Our question: at what biaxial strain in the (11-20) plane does the maximum zone-centre phonon frequency without LO shift of AlN (wurtzite) reach 748.62 cm⁻¹, within 1.00 cm⁻¹? We answer it with r2SCAN calculations in the unnamed code. Runs are possible at -2.25, -1.5, -0.75 and 0 %, and at no other setting.

We begin with a run at 0 %. It returns 739.96 cm⁻¹. The first run sat at the edge of the available settings. Its result was too low, so every remaining candidate lies on one side. We try -1.5 % and get 758.04 cm⁻¹.

A linear estimate gives about -0.72 %. We pick -0.75 %, the closest available setting. The run gives 749.29 cm⁻¹. This is close enough to the target of 748.62 cm⁻¹. We stop here.